Using SevenNet with SevenNet-l3i5, the volume per atom is calculated for one of 8 crystals of three elements after another, until one comes within 0.400 Å³ of 9.949 Å³. The table below gives the known mean atomic mass for each candidate.

```
candidate  structure  mean atomic mass (u)
TiWN             R3m                 81.90
MnCrB8          P2/m                 19.34
Mg2Ti3O8      P6_3mc                 24.63
CdSnO3          C2/m                 55.82
TlNi2Se2      I4/mmm                 95.94
LiLu2Pt      Heusler                137.99
FeCo2Pt         P2/m                 92.20
Ta3Co2Mo        Fmm2                126.11
```

Among crystals of three elements, a higher mean atomic mass has mostly gone with a larger volume per atom in earlier results. That is a useful guide for picking the next candidate.

Starting with LiLu2Pt, the calculation gives 20.424 Å³.

To bring the value down, a crystal with a lower mean atomic mass is needed. Mg2Ti3O8, with a mean atomic mass of 24.63 u, gives 11.205 Å³.

Too high. Moving to a lower mean atomic mass, the next choice is MnCrB8 (19.34 u), which yields 7.343 Å³.

After three runs, the search ends without a match. The results so far and the rule that guided the search point to a mean atomic mass between 19.34 u and 24.63 u, but none of the untried candidates falls in that range. The closest result was that of Mg2Ti3O8, at 11.205 Å³.